**Finding the strain along [001] under uniaxial stress that gives AlGa5As3P3 (Pmm2) the volume per atom we want**

We want the strain along [001] under uniaxial stress at which the volume per atom of AlGa5As3P3 (Pmm2) reaches 22.32 Å³, within 0.02 Å³, and we find it with PET-OMat-S calculations in UPET. Here the calculations cover -2, -1, 0, +1 and +2 % and no other settings.

We begin with 0 %, which gives 22.25 Å³. Right now we are too low. Here the physics helps: stretching a crystal usually gives it more volume. That points us to +2 %, which gives 22.43 Å³. Fitting a straight line to the last two results, we land at roughly +0.8 %. The closest setting is +1 %, and there we get 22.33 Å³. That falls inside the tolerance around the target, and we are done after three runs.